Of 12 crystals that contain tellurium, the one whose Grüneisen parameter equals 1.565 to within 0.040 is to be identified. Calculations are done singly, with PBEsol using VASP 6.6.1. For each candidate, the Debye temperature is available from earlier work and is summarised here.

| candidate | structure | elastic Debye temperature (K) |
|---|---|---|
| ZnBeTe2 | P-4m2 | 267 |
| HgCdTe2 | R3m | 148 |
| Ba2TeSe | P4/mmm | 193 |
| ZnCd3Te4 | P-4m2 | 174 |
| CaTe | rock salt | 250 |
| RhTe | NiAs type | 253 |
| LuTlTe2 | R-3m | 173 |
| CdHgTeSe | P3m1 | 149 |
| TlSbTe2 | R-3m | 178 |
| ZrTe | WC type | 329 |
| Li2GaInTe4 | I-4 | 164 |
| Cd3HgTe4 | P-4m2 | 153 |

Among crystals that contain tellurium, a higher Debye temperature has in earlier results mostly gone with a larger Grüneisen parameter, and the selection is made accordingly.

The first calculation, for Li2GaInTe4, yielded 0.593.

The result falls short of the target. The next candidate is therefore RhTe, whose Debye temperature is higher at 253 K. Its result was 2.340.

Drawing a straight line through the previous two results pointed to a Debye temperature of about 214 K. Among those left, Ba2TeSe (193 K) was closest. Its result was 1.573.

The result matches the target of 1.565, so this is the crystal that was looked for. The search took three runs.